The search covers 11 crystals that contain aluminium. The goal is a band gap of 4.337 eV within 0.100 eV, calculated for each candidate in turn with r2SCAN+D3(BJ)-ATM in the unnamed plane-wave code. The following table shows, for each candidate, the volume per atom that earlier calculations report.

| candidate | volume per atom (Å³) |
|---|---|
| Sr2NbAlO6 (Fm-3m) | 11.7 |
| ScAlIn2N4 (Pmm2) | 11.2 |
| Li3Al2GaO6 (C2/m) | 8.2 |
| Al2SeS2 (P-3m1) | 22.4 |
| Al4GaSbAs4 (R3m) | 23.8 |
| YAlGaInO6 (R3) | 10.6 |
| ZnAlNO (Pmc2_1) | 10.9 |
| Al2Ga2InN5 (Imm2) | 11.7 |
| Th2Al (I4/mcm) | 27.8 |
| AlGaCu2S4 (I-42m) | 18.2 |
| Al3InN4 (P3m1) | 11.5 |

Past results for crystals that contain aluminium guide the search. In these crystals a larger volume per atom mostly means a smaller band gap.

Al3InN4 comes first, with a band gap of 1.853 eV. That is too low, so the next candidate has a smaller volume per atom: Li3Al2GaO6, with 8.2 Å³. It gives 6.238 eV. A straight line through the last two results puts the target at a volume per atom of about 9.6 Å³. Of the candidates left, YAlGaInO6 comes nearest with 10.6 Å³, and it gives 3.494 eV. The search ends here without a match. The results so far and the rule that guides the search place the volume per atom of the wanted crystal between 8.2 Å³ and 10.6 Å³, but none of the untried candidates lies in that range. The closest result is that of YAlGaInO6, at 3.494 eV.